Among 13 crystals that contain tantalum, which one has a Young's modulus of 609.2 GPa, within 20.0 GPa? Calculations with PBEsol in Quantum ESPRESSO check one candidate at a time.

Each candidate has a known volume per atom from earlier calculations. See the table.

<table>
<tr><th>candidate</th><th>volume per atom (Å³)</th></tr>
<tr><td>TaAlPb2O6 (P4/mmm)</td><td>12.15</td></tr>
<tr><td>TaAu (P4/mmm)</td><td>16.94</td></tr>
<tr><td>TaW (Fd-3m)</td><td>16.45</td></tr>
<tr><td>TaAl3 (I4/mmm)</td><td>15.59</td></tr>
<tr><td>YTaO4 (I4_1/amd)</td><td>14.45</td></tr>
<tr><td>TaW7 (Pm-3)</td><td>16.16</td></tr>
<tr><td>KTaO3 (cubic perovskite)</td><td>12.67</td></tr>
<tr><td>TaNbRuW (F-43m)</td><td>15.81</td></tr>
<tr><td>TaNbMo2 (P4/mmm)</td><td>16.26</td></tr>
<tr><td>TaIrSi (half-Heusler)</td><td>17.07</td></tr>
<tr><td>Ta2NbN3 (P-6m2)</td><td>10.60</td></tr>
<tr><td>TaW2Mo (P4/mmm)</td><td>15.97</td></tr>
<tr><td>TaN (WC type)</td><td>10.62</td></tr>
</table>

The rule for crystals that contain tantalum is simple. A larger volume per atom mostly comes with a lower Young's modulus. So volume per atom guides the search. First candidate: TaW. Result: 236.7 GPa. Too low. Next is TaN, whose volume per atom is smaller (10.62 Å³). The result is 625.6 GPa. This crystal fits. The search stops here.